# Determination of the biaxial strain in its plane that sets the mean nearest-neighbour distance of TaSe2 (single layer)

Target: a mean nearest-neighbour distance of 2.5724 Å for TaSe2 (single layer), within 0.0020 Å. Variable: biaxial strain in its plane. Method: PBEsol in GPAW. For this search, runs are limited to -2, -1, 0, +1 and +2 %.

The search starts at 0 %, which gives 2.5867 Å. So far the result is too high. It is known that stretching a crystal usually moves its atoms apart. The next setting is therefore -1 %, and it yields 2.5791 Å.

The last two runs define a straight line that meets the target at about -1.9 %. At -2 %, the nearest setting available, the result is 2.5719 Å. The result matches 2.5724 Å within the tolerance. The search ends here.